The lattice parameter a of CoSi2 (fluorite) depends on the share of Si replaced by Ge. The setting at which it reaches 5.453 Å, within 0.010 Å, is located here by calculations with PET-OMat-S in UPET. Calculations can be performed only at the following settings: 0, 25, 50, 75 and 100 %.

Starting at 100 %, one obtains 5.654 Å. The next run uses 75 % and gives 5.590 Å. It was chosen because the first run, at a setting at one end of the range, had given a value that was too high, which left only settings on one side. On a linear estimate from the preceding two runs, the target should be met near 21 %. The next run is at 25 %, the nearest setting available, and gives 5.449 Å. The deviation from the target is within the tolerance, and the search ends here.